# How the Young's modulus of LaTe (rock salt) responds to share of Te replaced by P

The target is a Young's modulus of 110 GPa for LaTe (rock salt), with a tolerance of 2 GPa. The setting varied is the share of Te replaced by P. Each run uses PBEsol in Quantum ESPRESSO. The set of possible settings was limited to 25, 50, 75 and 100 %.

Run one is at 25 %, with a result of 82 GPa. Since the first setting lies at one end of the range, a result that is too low leaves only one side open. The search moves to 75 %. This run gives 109 GPa. The result falls within the tolerance. In total, the search took two runs.